Among 13 crystals of space group Amm2, one with a shear modulus of 19 GPa is sought. The tolerance is 3 GPa. Calculations use PET-OMat-S in UPET and cover one candidate per run. The following table gives the volume per atom of the candidates. These values come from earlier calculations.

```
candidate    volume per atom (Å³)
SrZrGa2Pb2                   27.3
Zr2TeSe                      22.1
GaB3Sb4                      21.1
CuAg3Au2Sn2                  18.7
Al5CoPt3Ru                   13.8
Ta3Nb4W2Mo                   17.5
Al3NiCuPt                    13.4
VWSi4                        13.4
MnFe2Ni2Pd3                  13.4
TiCoSi4                      13.2
Na6SbPTe8                    31.5
Ni3Ru7                       13.0
Fe7Ni2W                      11.8
```

Guide for the search: earlier results for crystals of space group Amm2. In these, the shear modulus is mostly lower where the volume per atom is larger.

Al3NiCuPt is calculated first. It gives 51 GPa.

Too high. The next pick is CuAg3Au2Sn2, whose volume per atom is larger, at 18.7 Å³. It gives 11 GPa.

Linear estimate: volume per atom of about 17.6 Å³. Nearest remaining candidate: Ta3Nb4W2Mo, at 17.5 Å³. Result: 46 GPa.

Outcome: no crystal found. Range expected for the volume per atom: 17.5 Å³ to 18.7 Å³. This range follows from the results so far and the search rule. No untried candidate lies within it. Closest result: 11 GPa, obtained for CuAg3Au2Sn2. Runs made in total: three runs.